# Adjusting pressure to reach a target band gap in ScTa2AlO8 (P2)

For ScTa2AlO8 (P2), the pressure is varied until the band gap comes to 3.79 eV within 0.01 eV, with each run calculated by revPBE in GPAW. Relaxation of the structures had been done with PBEsol before this step. The available settings are 0, 4, 8 and 12 GPa, and runs at settings in between are not possible.

The search begins at 0 GPa, which gives 3.64 eV. Too low at the extreme setting means the remaining settings are all on one side. The next run uses 8 GPa and returns 3.79 eV. Here the result falls within the tolerance around the target 3.79 eV, and the search ends.